### Setting the density of Ni2AsBr (P-4m2) by varying the strain along [100] under uniaxial stress

At which strain along [100] under uniaxial stress does the density of Ni2AsBr (P-4m2) reach 5.99 g/cm³, within 0.01 g/cm³? Runs with r2SCAN in the unnamed plane-wave code answer this. The choice is limited to 0, +1.2, +2.4 and +3.6 %, since calculations are possible at these settings and at no others.

A first run at 0 % yields 6.11 g/cm³. It is known that stretching a crystal usually lowers its density. Because the current value is too high, the next run used +2.4 % and obtained 6.02 g/cm³.

A linear estimate puts the target at roughly +3.2 %, so the next run is at +3.6 %, the closest setting. It gives 5.98 g/cm³. Since the result is within the tolerance, the search ends.